### Searching crystals of two elements for a given entropy at 298 K

Which of 10 crystals of two elements has an entropy at 298 K of 23.38 J/(K·mol of atoms), within 0.60 J/(K·mol of atoms)? To answer this, the candidates are calculated one at a time with PET-OMAD-S in UPET 0.3.1.

The table below lists the mean atomic mass of each candidate. These values are already known.

| candidate | structure | mean atomic mass (u) |
|---|---|---|
| SrPd5 | P6/mmm | 103 |
| Cu2Au | cubic Laves | 108 |
| V2Ga | I4/mmm | 57 |
| SiGe | Pmma | 50 |
| TiAl3 | Cu3Au type | 32 |
| Li3Bi | Fm-3m | 57 |
| PdRu | P4/mmm | 104 |
| SiO2 | P3_221 | 20 |
| BaF2 | fluorite | 58 |
| TaMo2 | I4/mmm | 124 |

Earlier results for crystals of two elements show that those with a higher mean atomic mass mostly have a higher entropy at 298 K. This guides the choice. The first calculation is for Li3Bi. Its entropy at 298 K is 30.80 J/(K·mol of atoms). This is too high. So the next candidate should have a lower mean atomic mass. It is SiO2, with a mean atomic mass of 20 u. It gives 14.86 J/(K·mol of atoms). A straight line through the last two results puts the target at a mean atomic mass of about 40 u. Of the candidates left, TiAl3 comes nearest, at 32 u. It gives 23.80 J/(K·mol of atoms). The value is close enough to 23.38 J/(K·mol of atoms). This crystal is therefore the answer.